**Selection of crystals of four elements by minimum direct gap**

The question was which of 8 crystals of four elements had a minimum direct gap of 0.557 eV, within 0.030 eV. The minimum direct gap was calculated for one candidate at a time with PBEsol in VASP. The volume per atom of each candidate, known from earlier calculations, was as follows.

```
candidate           volume per atom (Å³)
ZrTiGe2O8 (Immm)                  10.539
Al3Ga3WO12 (R3)                    9.563
Al2GaP2N (Imm2)                   16.711
Mg6Zn2Te7Se (Imm2)                25.096
Zn3In2Si3N8 (Pm)                  11.555
MgCdTeS (P3m1)                    28.538
Li2ScRhO4 (P-3m1)                 11.997
MgPb2SeS2 (P-3m1)                 23.775
```

Earlier results for crystals of four elements showed that those with a larger volume per atom mostly had a smaller minimum direct gap, and this guided the choice of candidates. Al3Ga3WO12 was calculated first. Its minimum direct gap was 3.135 eV. To bring the value down, MgCdTeS was calculated next, its volume per atom being 28.538 Å³ and thus larger. The result was 0.570 eV. The crystal therefore met the requirement, and the search stopped here.